I had 9 crystals of space group I4/mmm that contain copper and wanted one with a formation energy of -0.28 eV/atom, give or take 0.05 eV/atom. Using r2SCAN in VASP, I calculated the formation energy for one candidate after another.

The table below lists the mean nearest-neighbour distance for every candidate, taken from earlier calculations.

```json
[
  {"candidate": "RbCuO", "mean nearest-neighbour distance (Å)": 2.167},
  {"candidate": "KCuO", "mean nearest-neighbour distance (Å)": 2.117},
  {"candidate": "LaCu2Ge2", "mean nearest-neighbour distance (Å)": 2.617},
  {"candidate": "Ti3Cu4", "mean nearest-neighbour distance (Å)": 2.576},
  {"candidate": "CoCu8", "mean nearest-neighbour distance (Å)": 2.532},
  {"candidate": "CsCuO", "mean nearest-neighbour distance (Å)": 2.224},
  {"candidate": "Cu2Pt", "mean nearest-neighbour distance (Å)": 2.523},
  {"candidate": "CuAgSn", "mean nearest-neighbour distance (Å)": 2.712},
  {"candidate": "NaCuO", "mean nearest-neighbour distance (Å)": 2.001}
]
```

Earlier results offer a useful hint for crystals of space group I4/mmm that contain copper. Those with a larger mean nearest-neighbour distance mostly also have a higher formation energy, so I chose with that in mind.

I started with CuAgSn, which gives 0.09 eV/atom. Since the value is too high, I chose CoCu8, with a mean nearest-neighbour distance of 2.532 Å, which is smaller. The result is 0.05 eV/atom. The value is too high, so the next candidate has a smaller mean nearest-neighbour distance: CsCuO, at 2.224 Å, giving -1.09 eV/atom. The linear estimate from the last two results is a mean nearest-neighbour distance of about 2.443 Å. Cu2Pt, with 2.523 Å, is nearest among those left and gives -0.14 eV/atom. After four runs, the search ends without a match. Going by the results so far and the rule I used to steer the search, the crystal I was after should have a mean nearest-neighbour distance between 2.224 Å and 2.523 Å. Yet none of the candidates I had not tried falls in that range. The closest I came was Cu2Pt, at -0.14 eV/atom.